Which of these 9 crystals of space group P6_3/mmc has a minimum direct gap of 1.313 eV, within 0.100 eV? We find out by running r2SCAN in VASP on one candidate at a time. We take the crystal structures as relaxed beforehand with PBE, and compute everything here on top of them.

Here is the mean atomic mass for all the candidates, known before we begin:

| candidate | mean atomic mass (u) |
|---|---|
| NaLiTe2 | 71.28 |
| RbLiTe2 | 86.90 |
| CsLiTe2 | 98.76 |
| BaZrS3 | 64.95 |
| MgO | 20.15 |
| KLiTe2 | 75.31 |
| BaHfS3 | 82.40 |
| CuScO2 | 35.12 |
| LuYO3 | 62.37 |

If we look at earlier results for crystals of space group P6_3/mmc, a higher mean atomic mass mostly comes with a smaller minimum direct gap. We choose the next candidate with that in mind. First up is NaLiTe2. It comes out at 0.198 eV. That lands too low. We choose LuYO3, which has a lower mean atomic mass of 62.37 u, and get 3.922 eV. If we draw a straight line through the last two points, the target sits near a mean atomic mass of 68.61 u. The closest remaining candidate is BaZrS3, at 64.95 u, and it gives 0.268 eV. Here the search comes up empty. The rule and the data so far tell us to look for a mean atomic mass between 62.37 u and 64.95 u. We go through the remaining candidates, and none of them lies there. Of all the results, the value for BaZrS3, 0.268 eV, comes nearest.